We look for a crystal with a Young's modulus of 107 GPa, within 2 GPa, among 11 crystals that contain phosphorus, calculating one candidate after another with PBEsol in VASP 6.6.1. Previous calculations supply the volume per atom of all the candidates, gathered in the table below.

\begin{tabular}{lrr}
\hline
candidate & structure & volume per atom (Å³) \\
\hline
Al5Sb3AsP & Cm & 26.0 \\
YZnAgP2 & P3m1 & 18.7 \\
Ca3GeP & Pm-3m & 30.2 \\
Al2InAsP2 & Imm2 & 22.8 \\
Al4AsP3 & P-43m & 21.0 \\
Al6Sb2As3P & P31m & 24.4 \\
ZnInPS & R3m & 22.6 \\
Al2AsP & P-4m2 & 21.7 \\
AlB3P4 & P3m1 & 13.4 \\
Ga5AsP4 & I-4 & 20.6 \\
Al4As3P & Cm & 22.3 \\
\hline
\end{tabular}

Looking at earlier results for crystals that contain phosphorus, a larger volume per atom generally comes with a lower Young's modulus. This trend, limited to crystals that contain phosphorus, shapes the search.

The search opens with Al4As3P, and the result is 101 GPa.

Since the value is below the target, a crystal with a smaller volume per atom comes next. Al4AsP3, whose volume per atom is 21.0 Å³, yields 112 GPa.

From the last two results, the linear estimate is a volume per atom of about 21.6 Å³. Al2AsP comes nearest among those not yet tried, with 21.7 Å³, and gives 108 GPa.

That settles it: this is the crystal that meets the target of 107 GPa.